The aim is to find the biaxial strain in its plane that brings the mean nearest-neighbour distance of ZrHfSnS6 (single layer) to 2.559 Å, within a tolerance of 0.001 Å. The calculations are carried out with PBE in VASP 6.6.1. It should be recorded that runs were possible at -1.2, 0, +1.2 and +2.4 % and at no other settings.

The first run, at 0 %, gave 2.568 Å.

It is known that stretching a crystal usually moves its atoms apart. As the present value is too high, the search moved to -1.2 %, which gave 2.558 Å.

This result falls within the accepted tolerance around the target of 2.559 Å. No further setting was tested.

Interpolating between the runs, exactly 2.559 Å would be reached at about -1.08 %.